### A screen of films with (110) faces that contain tellurium by ionisation energy

The target is an ionisation energy of 4.86 eV, within 0.05 eV. There are 11 films with (110) faces that contain tellurium to choose from. Candidates are calculated one by one, using PBEsol in Quantum ESPRESSO 7.5.

Earlier calculations give the mean nearest-neighbour distance of each candidate. The table lists them.

```json
[
  {"candidate": "SnPbTe2(110)", "crystal structure": "P4/mmm", "film": "9.6 Å", "mean nearest-neighbour distance (Å)": 3.0841},
  {"candidate": "PbTe(110)", "crystal structure": "rock salt", "film": "9.1 Å", "mean nearest-neighbour distance (Å)": 3.0419},
  {"candidate": "Pb5TeS4(110)", "crystal structure": "I4/m", "film": "6.7 Å", "mean nearest-neighbour distance (Å)": 2.7363},
  {"candidate": "Pb2TeSe(110)", "crystal structure": "Pmc2_1", "film": "9.5 Å", "mean nearest-neighbour distance (Å)": 2.9685},
  {"candidate": "CaTe(110)", "crystal structure": "–", "film": "9 Å, Ca at the surface", "mean nearest-neighbour distance (Å)": 3.0463},
  {"candidate": "Hg2TeSe(110)", "crystal structure": "Pmc2_1", "film": "7.7 Å", "mean nearest-neighbour distance (Å)": 2.6404},
  {"candidate": "SrTe(110)", "crystal structure": "rock salt", "film": "7.0 Å", "mean nearest-neighbour distance (Å)": 3.2537},
  {"candidate": "CaCdTe2(110)", "crystal structure": "–", "film": "9 Å, Cd at the surface", "mean nearest-neighbour distance (Å)": 2.9263},
  {"candidate": "InCuTe2(110)", "crystal structure": "I-42d", "film": "4.4 Å", "mean nearest-neighbour distance (Å)": 2.5789},
  {"candidate": "ZnCdTe2(110)", "crystal structure": "I-42d", "film": "8.9 Å", "mean nearest-neighbour distance (Å)": 2.6447},
  {"candidate": "ZnCd2Te3(110)", "crystal structure": "Cmc2_1", "film": "13.2 Å", "mean nearest-neighbour distance (Å)": 2.6679}
]
```

Earlier results for films with (110) faces that contain tellurium show a trend. Those with a larger mean nearest-neighbour distance mostly have a lower ionisation energy. This guides the choice.

SrTe(110) is calculated first. The result is 3.79 eV. The result is below the target. A crystal with a smaller mean nearest-neighbour distance is needed. Pb5TeS4(110) has a mean nearest-neighbour distance of 2.7363 Å, and it gives 4.25 eV. The value is too low. The next crystal, InCuTe2(110), has a smaller mean nearest-neighbour distance: 2.5789 Å. It gives 4.84 eV. This crystal meets the target of 4.86 eV. The search is complete.